## Finding a crystal with a wanted change in volume per atom among niobium-doped crystals that contain oxygen

The question is which of 11 niobium-doped crystals that contain oxygen has a change in volume per atom of −0.6 %, within 0.1 %. We calculate the change in volume per atom with PBEsol in VASP, one candidate at a time.

Below are the values of distance to the site's neighbours for all candidates, as obtained in earlier calculations.

```
candidate  crystal structure                      defect  mean distance to neighbours (Å)
ZrTiO4                  C2/m  Nb-doped, cell of 36 atoms                           1.9848
ReW2O9                  Cmmm  Nb-doped, cell of 24 atoms                           1.9684
Ba2ZrTiO6              Fm-3m  Nb-doped, cell of 40 atoms                           1.9940
SrTiO3      cubic perovskite  Nb-doped, cell of 40 atoms                           1.9643
HfSiO4              I4_1/amd  Nb-doped, cell of 36 atoms                           2.1592
BaSnO3      cubic perovskite  Nb-doped, cell of 40 atoms                           1.9958
Sr2HfTiO6               I4/m  Nb-doped, cell of 40 atoms                           1.9965
TlW6O18                 P6mm  Nb-doped, cell of 25 atoms                           1.9794
ZrHf2SnO8               Pmmm  Nb-doped, cell of 24 atoms                           2.0373
HfWO5                   Pmma  Nb-doped, cell of 28 atoms                           1.9629
Zr3TiO8                I-42m  Nb-doped, cell of 48 atoms                           2.1508
```

Earlier results for niobium-doped crystals that contain oxygen show that those with a larger distance to the site's neighbours mostly have a smaller change in volume per atom. We use this to guide the choice of candidates. We started with Nb-doped ReW2O9, which gives 1.2 %. Since the value is too high, we picked Nb-doped Zr3TiO8, which has a larger distance to the site's neighbours of 2.1508 Å. The result is −0.6 %. This crystal meets the target within the tolerance, so no further candidates were needed after two runs.